The aim is a mean nearest-neighbour distance of 2.3590 Å (tolerance 0.0030 Å) for Ge (diamond), to be reached by adjusting the share of Ge replaced by Si. All runs are carried out with LAMMPS at the Tersoff level. No settings other than 0, 12.5, 50, 87.5 and 100 % are available for runs.

Starting at 50 %, the calculation yields 2.3996 Å.

The value is above the target, and the direction of change is not yet known, so 12.5 % is tried next. It gives 2.4245 Å.

The last step went in the wrong direction, so 100 %, on the other side, is tried next. It gives 2.3521 Å.

From a straight line through the two latest points, the target is expected at about 92 %. A run at 87.5 %, the nearest possible setting, gives 2.3593 Å.

The result agrees with the target, 2.3590 Å, to within the tolerance. The search is therefore stopped.